The question is this. At which biaxial strain in the (0001) plane does the in-plane stress of CuH (wurtzite) reach 3.33 GPa, within 0.40 GPa? We answer it with calculations using LDA in VASP 6.6.1. Not every setting can be computed. The runs are limited to -2.4, -1.2, +1.2 and +2.4 %.

At -1.2 %, the starting point, the value comes out as -1.90 GPa. Here the result is too low. Since more stretching needs more tensile stress, we can tell where to look rather than guess. The next run uses +2.4 %, and it yields 3.30 GPa. This meets the target of 3.33 GPa within the tolerance. The search took two runs.